## Reaching a set minimum direct gap in Ge2TeSe (Pmc2_1) by varying the strain along [100] under uniaxial stress

The question is which strain along [100] under uniaxial stress gives Ge2TeSe (Pmc2_1) a minimum direct gap of 1.31 eV, to within 0.02 eV. I answered it with B3PW91 calculations in PySCF 2.15.1. All structures had been relaxed with rev-vdW-DF2 before these runs. Runs are only available at -3.6, -2.4, -1.2 and 0 %.

I started at 0 % and got 1.22 eV. The value from the first run, at the edge of the available settings, is too low. That leaves one direction only, and -2.4 % gives 1.45 eV. A linear estimate from the last two runs points to about -0.9 %, so I ran the nearest setting, -1.2 %: 1.32 eV. This is within the tolerance, and the search is done.